# Selection of a crystal from point defects in crystals that contain chlorine by its change in volume per atom

This section identifies a crystal among 10 point defects in crystals that contain chlorine whose change in volume per atom equals -0.824 % within 0.200 %. Each candidate is calculated in turn with PBE in CP2K.

Earlier calculations provide the distance to the site's neighbours of each candidate, listed in the following table.

| candidate | crystal structure | defect | mean distance to neighbours (Å) |
|---|---|---|---|
| SrCl2 | Pnnm | Br-doped, cell of 24 atoms | 3.07 |
| Cs2AgBiCl6 | Fm-3m | Si-doped, cell of 40 atoms | 2.31 |
| CaCdPCl | Pmm2 | 25% S | 2.63 |
| Rb3Mn2Cl7 | I4/mmm | 14.3% O | 1.85 |
| CsK3Cl4 | C2/m | Ba-doped, cell of 32 atoms | 3.15 |
| MnCrTl2Cl6 | P4/mmm | 8.33% O | 1.85 |
| Ca2AsCl | P3m1 | Sc-doped, +1.5% biaxial strain in the (0001) plane, cell of 36 atoms | 2.87 |
| Zr2Ge2PCl | P4mm | As-doped, cell of 24 atoms | 2.77 |
| Y2PCl3 | P4/mmm | Te-doped, cell of 24 atoms | 3.01 |
| K2WCl6 | Fm-3m | Tl-doped, cell of 36 atoms | 3.55 |

The choice follows a trend from earlier results: among point defects in crystals that contain chlorine, a larger distance to the site's neighbours mostly comes with a larger change in volume per atom.

The search begins with Si-doped Cs2AgBiCl6, which yields -2.393 %. The value falls short of the target. We therefore choose CaCdPCl with 25% S, whose distance to the site's neighbours is larger at 2.63 Å, and obtain -0.707 %. The value matches the target of -0.824 % within the tolerance, so this crystal ends the search after two runs.